Target: a band gap of 0.20 eV for GaInN2 (P3m1), within 0.01 eV. The setting to vary is the biaxial strain in the (10-10) plane. All runs use LDA in GPAW. The search is limited to -1, 0, +1 and +2 %. Runs cannot be made at any other setting.

At +1 %, the first calculation gives 0.32 eV. The value is too high. With only one run, the right direction is unclear. The second run, at 0 %, gives 0.44 eV.

A straight line through the last two runs reaches the target at about +2.0 %. The nearest available setting is +2 %. It gives 0.20 eV. The result meets the target of 0.20 eV within the tolerance. The search stops after three runs.